My aim was to find a crystal among 9 crystals of three elements with a formation energy of −3.012 eV/atom, allowing a deviation of 0.100 eV/atom. Each candidate was calculated separately with MACE-MPA-0 in MACE.

Earlier calculations give the mean nearest-neighbour distance for every candidate. I list them below.

| candidate | structure | mean nearest-neighbour distance (Å) |
|---|---|---|
| Fe4PdRu | Cmme | 2.5064 |
| HfTi3Si4 | Pm | 2.4881 |
| ScInO2 | P6_3/mmc | 2.1623 |
| CoNiRu | P3m1 | 2.5213 |
| CuPd2Sn | Pmm2 | 2.7481 |
| TiSiO4 | I-4 | 1.6635 |
| Ti2Co7Mo4 | R3m | 2.4684 |
| ScIn2N3 | Cc | 2.1307 |
| TaNbN2 | I4_1/amd | 2.1872 |

My choice was guided by a trend in earlier results for crystals of three elements: those with a larger mean nearest-neighbour distance mostly also have a higher formation energy.

The first candidate I calculated was CoNiRu, and its formation energy came out as 0.164 eV/atom.

This was too high, so I chose a crystal with a smaller mean nearest-neighbour distance next: TiSiO4, whose mean nearest-neighbour distance is 1.6635 Å. It gave −3.048 eV/atom.

I took this crystal as the answer, having made two runs.